Finding a crystal with a chosen Fermi velocity among crystals of space group P4/mmm

The task is to pick from 10 crystals of space group P4/mmm the one whose Fermi velocity comes within 0.20 ×10⁵ m/s of 6.47 ×10⁵ m/s. Calculations with revPBE in Elk are run for one candidate at a time. The crystal structures used here had been relaxed beforehand with another method, PBEsol. The mean atomic mass is already known for every candidate and is listed in the table below.

| candidate | mean atomic mass (u) |
|---|---|
| NiPt | 126.89 |
| Zr2BC | 51.32 |
| TiNbCN | 41.70 |
| Nb2CuRu | 87.61 |
| HgRu2Si | 107.70 |
| Ti2CuRu | 65.09 |
| TiNbPC | 45.94 |
| Zr2CO | 52.61 |
| Nb2CN | 52.96 |
| Al2CuRu | 54.64 |

For crystals of space group P4/mmm, earlier results indicate that mean atomic mass and Fermi velocity mostly run against each other. A higher mean atomic mass tends to mean a smaller value of Fermi velocity, and we let this steer the search. We start with Zr2CO, for which the calculation gives 7.46 ×10⁵ m/s. The value lies above the target, so the next candidate should have a higher mean atomic mass. We take Ti2CuRu, with 65.09 u, and obtain 2.72 ×10⁵ m/s. Joining the last two results by a straight line, we expect the target near a mean atomic mass of 55.22 u. The closest remaining candidate is Al2CuRu, at 54.64 u, which yields 6.50 ×10⁵ m/s. With this result the search ends, since the crystal matches the target of 6.47 ×10⁵ m/s.